The aim is to find the pressure at which the density of RbGeIBr2 (P4/mmm) reaches 5.048 g/cm³, within 0.050 g/cm³. Calculations with PBE in Quantum ESPRESSO 7.5 are used to answer this. Because the runs were restricted to 0, 2, 4 and 8 GPa, intermediate settings are not considered here.

The first run, at 0 GPa, gives 4.004 g/cm³. Given that pressure raises the density, and that the present value is too low, the setting 4 GPa follows. Its result is 4.609 g/cm³.

The last two runs, joined by a straight line, point to roughly 6.9 GPa. Since 8 GPa is the nearest setting available, it is calculated next and gives 5.040 g/cm³. With this value inside the tolerance, no further runs are needed.